Screening crystals of space group R3 that contain nitrogen for a target longitudinal speed of sound

The aim is to find which of 11 crystals of space group R3 that contain nitrogen has a longitudinal speed of sound of 6.640 km/s, within 0.200 km/s. The longitudinal speed of sound is calculated with PET-OMat-S in UPET, one candidate at a time.

For all candidates, the mean atomic mass is known beforehand:

```
candidate   mean atomic mass (u)
Cr2W3MoN6                     70
CrW3Mo2N6                     73
TaWMoN3                       84
Zr3Ge3N8                      43
Sc2Ga3InN6                    41
CrAlMo4N6                     46
Hf3Ge3N8                      62
Si3Sn3N8                      39
Hf3Sn3N8                      72
Si3Ge3N8                      30
B6PN5                         14
```

The choice is guided by earlier results for crystals of space group R3 that contain nitrogen: where the mean atomic mass is higher, the longitudinal speed of sound is mostly lower.

We start with Zr3Ge3N8, which gives 5.860 km/s.

Too low, so we move to a lower mean atomic mass: Sc2Ga3InN6, with 41 u, gives 6.606 km/s.

This crystal satisfies the target within tolerance and is the one sought.